Which of 11 crystals of space group I4mm has a density of 6.3 g/cm³ (tolerance 0.1 g/cm³)? Candidates are evaluated sequentially with PBE in VASP 6.6.1. The candidates and their known mean atomic mass:

\begin{tabular}{lr}
\hline
candidate & mean atomic mass (u) \\
\hline
Zn2FeRu3Si2 & 68.25 \\
YGaInN3 & 52.58 \\
TaSiGe & 93.89 \\
TiAlIr & 89.02 \\
Mg2ZnHgO4 & 47.32 \\
SrCaIrO4 & 54.84 \\
SrCeCuO4 & 50.75 \\
NiCuRu & 74.44 \\
Pb5Te3SeS & 152.98 \\
LaSmCuO4 & 59.54 \\
CeIrSi3 & 83.32 \\
\hline
\end{tabular}

For crystals of space group I4mm, a higher density is mostly found together with a higher mean atomic mass, according to earlier results. Candidates are chosen accordingly. The first calculation, for SrCaIrO4, yields 6.7 g/cm³. The next candidate, SrCeCuO4, has a lower mean atomic mass of 50.75 u, chosen because the last result was too high. Its result is 6.3 g/cm³. This is the crystal that was sought, and the search ends.